## Picking one of the crystals of three elements by its minimum direct gap

Among 10 crystals of three elements, one with a minimum direct gap of 2.1 eV is wanted. Results within 0.1 eV count as a match. The minimum direct gap comes from PBE+D3 calculations in CP2K 2026.2, done for one candidate after another.

Earlier calculations give the formation energy for every candidate. We collect them in the following table.

```
candidate  structure  formation energy (eV/atom)
Cs2IBr        P4/mmm                     -1.9757
Al6AsP5         P3m1                     -0.6508
CdHgBr4        P-4m2                     -0.8536
Ga6AsP5         P3m1                     -0.4620
Ge2CO2         I-4m2                     -0.6114
Si3Bi2O9      P6_3/m                     -2.1604
NaAgBr2         R-3m                     -1.1445
BiSbS3            Cm                     -0.3177
Rb2IBr        P4/mmm                     -1.9152
AlHO2         Cmc2_1                     -2.3580
```

The choice of candidate follows earlier results. For crystals of three elements, the minimum direct gap mostly falls as the formation energy rises. The first candidate is AlHO2. Its minimum direct gap comes out as 5.4 eV. The last result is above the target. So I looked for a higher formation energy. Ge2CO2 has a formation energy of -0.6114 eV/atom and gives 1.4 eV. The last two results define a straight line. On this line, the target lies at a formation energy of about -0.9171 eV/atom. The next candidate is CdHgBr4, with -0.8536 eV/atom. It gives 1.7 eV. Following a linear estimate, the target should lie at a formation energy of about -1.1765 eV/atom. No remaining crystal is closer to this than NaAgBr2, at -1.1445 eV/atom. Its result is 2.2 eV. This crystal meets the target. No further candidates need to be checked.